We want the strain along [100] under uniaxial stress at which the volume per atom of YScAl2N4 (Pmm2) comes to 10.243 Å³, give or take 0.010 Å³. Calculations with LDA in Quantum ESPRESSO should tell us. We can run the calculations at -4.5, -3, -1.5 and 0 % and at no other settings.

We start at 0 % and get 10.426 Å³.
So far the result is too high. We know that stretching a crystal usually gives it more volume, so that points to −3 % as the next setting. It gives 10.237 Å³.
Good enough: it is inside the tolerance band around 10.243 Å³, so no further runs are needed.
Exactly 10.243 Å³ would fall at about −2.90 %, going by interpolation between the runs.